We want to find the strain along [001] under uniaxial stress at which Mn2N (Pbcn) has a density of 7.072 g/cm³, to within 0.008 g/cm³, using PET-OMat-S calculations in UPET. Calculations are available only at the following settings: -1.2, 0, +1.2 and +2.4 %.

The first run, at 0 %, gives 7.009 g/cm³. With the result too low, we can rely on a simple physical fact: stretching a crystal usually lowers its density. The setting that this suggests next is -1.2 %, and it gives 7.068 g/cm³. With that, the target is met within the tolerance, and the search ends.